Calculations with PBEsol, carried out in VASP, are used to find the share of Sn replaced by Si at which Sn (diamond) has a heat capacity at 300 K of 19.9 J/(K·mol of atoms), to within 0.2 J/(K·mol of atoms). At settings other than 0, 37.5, 50, 87.5 and 100 %, no runs could be done.

At 37.5 %, the first calculation yields 23.0 J/(K·mol of atoms). As the value is too high and its dependence on the setting is not yet known, a second calculation is performed at 0 %. It yields 24.2 J/(K·mol of atoms). The direction of the previous step is reversed, and the calculation at 87.5 % gives 20.7 J/(K·mol of atoms). The last step went in the right direction but not far enough. The next run is at 100 %, further along, and gives 20.0 J/(K·mol of atoms). With this value the tolerance is met, and the search is complete.